Which of 15 crystals that contain arsenic has a bulk modulus of 57.74 GPa, within 1.00 GPa? The bulk modulus is calculated with PBE in VASP 6.6.1 for one candidate at a time.

Previously calculated mean nearest-neighbour distances of the candidates are as follows.

```json
[
  {"candidate": "Ga5Sb2As2P", "structure": "Imm2", "mean nearest-neighbour distance (Å)": 2.4874},
  {"candidate": "In4SbAs2P", "structure": "Pm", "mean nearest-neighbour distance (Å)": 2.6616},
  {"candidate": "Na2PdAs2", "structure": "Cmcm", "mean nearest-neighbour distance (Å)": 2.7222},
  {"candidate": "Al2B3As5", "structure": "C2", "mean nearest-neighbour distance (Å)": 2.1810},
  {"candidate": "Al2In2AsP3", "structure": "Pmm2", "mean nearest-neighbour distance (Å)": 2.4543},
  {"candidate": "Ca4BiAsO", "structure": "I4mm", "mean nearest-neighbour distance (Å)": 2.6411},
  {"candidate": "GaAs", "structure": "zinc blende", "mean nearest-neighbour distance (Å)": 2.4900},
  {"candidate": "In3SbAsP", "structure": "Cm", "mean nearest-neighbour distance (Å)": 2.6549},
  {"candidate": "Al2SbAs", "structure": "Cm", "mean nearest-neighbour distance (Å)": 2.5394},
  {"candidate": "Ga4SbAsP2", "structure": "Amm2", "mean nearest-neighbour distance (Å)": 2.4490},
  {"candidate": "AsSe", "structure": "rock salt", "mean nearest-neighbour distance (Å)": 2.7967},
  {"candidate": "AlGa2Sb2As", "structure": "Imm2", "mean nearest-neighbour distance (Å)": 2.6032},
  {"candidate": "Ga3In3SbAs5", "structure": "Pm", "mean nearest-neighbour distance (Å)": 2.5702},
  {"candidate": "Sn4As3P", "structure": "Pm-3m", "mean nearest-neighbour distance (Å)": 2.8798},
  {"candidate": "Ga3BAs4", "structure": "P-43m", "mean nearest-neighbour distance (Å)": 2.2852}
]
```

Among crystals that contain arsenic, a larger mean nearest-neighbour distance mostly goes with a lower bulk modulus, according to earlier results. The search uses this. Candidate 1, In3SbAsP: bulk modulus 46.79 GPa. The value is too low. Al2SbAs, with a smaller mean nearest-neighbour distance of 2.5394 Å, comes next and gives 57.21 GPa. This crystal is the one sought. Search complete.